# Pressure as a control on the lattice parameter a of InBPN (P3m1)

We ask at which pressure the lattice parameter a of InBPN (P3m1) reaches 3.244 Å, within 0.005 Å, and answer with PBEsol calculations in GPAW. Runs are available at 0, 4, 8 and 12 GPa and at no other setting.

Our first run uses 0 GPa and returns 3.337 Å. The value so far is too high. Since pressure usually shortens the lattice parameters, the search moves to 8 GPa, which gives 3.271 Å. From the last two runs, a linear estimate puts the target at about 11.3 GPa. The run at 12 GPa, the nearest available setting, returns 3.243 Å. That meets the target of 3.244 Å within the tolerance, and the search stops after three runs.